To find which of 8 crystals with the rock-salt structure reaches a lattice parameter a of 5.701 Å (within 0.030 Å), I ran PBE+SOC in SIESTA 5.4.2 on one candidate after another. Here are the candidates with their known mean atomic mass:

```json
[
  {"candidate": "CaTe", "mean atomic mass (u)": 83.8},
  {"candidate": "CaS", "mean atomic mass (u)": 36.1},
  {"candidate": "KF", "mean atomic mass (u)": 29.0},
  {"candidate": "RbF", "mean atomic mass (u)": 52.2},
  {"candidate": "NaF", "mean atomic mass (u)": 21.0},
  {"candidate": "CsF", "mean atomic mass (u)": 76.0},
  {"candidate": "CaSe", "mean atomic mass (u)": 59.5},
  {"candidate": "SrO", "mean atomic mass (u)": 51.8}
]
```

I chose the next candidate using a trend from earlier results: for crystals with the rock-salt structure, a higher mean atomic mass mostly means a larger lattice parameter a.

I started with SrO, which gives 5.204 Å. That is too low. The next candidate has a higher mean atomic mass. It is CsF, at 76.0 u, and it gives 6.059 Å. A linear estimate from the last two results gives a mean atomic mass of roughly 65.9 u, so I went with CaSe (59.5 u), the closest left, and got 5.967 Å. With the value too high, the next candidate is RbF, with a lower mean atomic mass (52.2 u). It yields 5.721 Å. That matches 5.701 Å, so this is the crystal I was after, found in four runs.